Target: a substitution energy of -0.24 eV, within 0.03 eV. Candidates: 8 gold-doped crystals that contain silver. Method: r2SCAN in VASP, one crystal per run. The table below lists the change in volume per atom of each candidate, taken from earlier calculations.

| candidate | crystal structure | defect | change in volume (%) |
|---|---|---|---|
| Zr2Ag | I4/mmm | Au-doped, cell of 27 atoms | -0.14 |
| Ag | fcc | Au-doped, cell of 27 atoms | 0.06 |
| Mg2Cd3Ag3 | P-6m2 | Au-doped, cell of 24 atoms | -1.10 |
| ZrAg | P4/nmm | Au-doped, cell of 32 atoms | -0.06 |
| InCu2Ag3 | P-6m2 | Au-doped, cell of 24 atoms | 0.04 |
| In2Ag | I4/mcm | Au-doped, cell of 24 atoms | -0.14 |
| Li2AgSn | F-43m | Au-doped, cell of 32 atoms | -0.32 |
| ScAg | CsCl type | Au-doped, cell of 32 atoms | -0.20 |

For gold-doped crystals that contain silver, previous results indicate that the substitution energy mostly rises with the change in volume per atom: a larger change in volume per atom tends to mean a higher substitution energy. The choice of candidate follows this trend.

1. The calculation for Au-doped In2Ag, our first candidate, returns -0.50 eV.
2. Too low. We move to a crystal with a larger change in volume per atom, namely Au-doped Ag (0.06 %), which gives -0.25 eV.

This crystal meets the target of -0.24 eV within the tolerance, so it is the one we were looking for, found after two runs.